Screening crystals of space group I4/mmm for a target volume per atom

Among 11 crystals of space group I4/mmm, one with a volume per atom of 14.2 Å³, within 0.5 Å³, was sought. Candidates were calculated one after another with PBE, using VASP 6.6.1. The mean atomic mass was already known for each candidate and is listed below.

| candidate | mean atomic mass (u) |
|---|---|
| MgTi2O4 | 26.29 |
| SrCaCu2O4 | 39.85 |
| ZrCo2Si2 | 53.05 |
| SrP2 | 49.86 |
| Na4LiH5 | 10.39 |
| SrPd2Sb2 | 108.80 |
| Zn3Ge | 67.19 |
| LaTm4Fe10Si10 | 66.16 |
| Cd4CF4 | 59.74 |
| K2Ni5Sn3 | 72.78 |
| Ho2Co4Cu2P5 | 65.20 |

The choice of candidates followed earlier results for crystals of space group I4/mmm, in which a higher mean atomic mass mostly came with a larger volume per atom.

SrPd2Sb2 was calculated first. Its volume per atom was 24.3 Å³.

The result was too high, so a crystal with a lower mean atomic mass was taken next: ZrCo2Si2, whose mean atomic mass is 53.05 u. It gave 13.5 Å³.

Drawing a straight line through the previous two results pointed to a mean atomic mass of about 56.66 u. Among those left, Cd4CF4 (59.74 u) was closest. Its result was 14.2 Å³.

This was the crystal sought, and the search ended after three runs.